TiSnS4 (P-3m1): control of the volume per atom by variation of the pressure

The question addressed here is which pressure yields a volume per atom of 19.30 Å³ for TiSnS4 (P-3m1), within 0.07 Å³. It is answered by PBE+D3(BJ) calculations in VASP 6.6.1. The set of settings for which runs are possible is limited to 0, 1, 2 and 3 GPa.

At 0 GPa, a value of 20.43 Å³ is obtained. It is known that pressure lowers the volume per atom. With the value so far too high, 1 GPa was therefore calculated next, giving 19.89 Å³. A straight line through the last two results reaches the target at about 2.1 GPa. The nearest available setting, 2 GPa, gives 19.47 Å³. The change moved the result towards the target without reaching it, so the setting is advanced further to 3 GPa. This gives 19.11 Å³. The search was ended without a match. Although 19.30 Å³ lies between the results of 2 GPa and 3 GPa, adjacent in the set of available settings, both deviate by more than the tolerance. The nearest value, 19.47 Å³, was obtained with 2 GPa, and interpolation places the target at about 2.5 GPa.

The calculations discussed in this section are collected below, listed in the order in which they were made.

| pressure (GPa) | volume per atom (Å³) |
|---|---|
| 0 | 20.43 |
| 1 | 19.89 |
| 2 | 19.47 |
| 3 | 19.11 |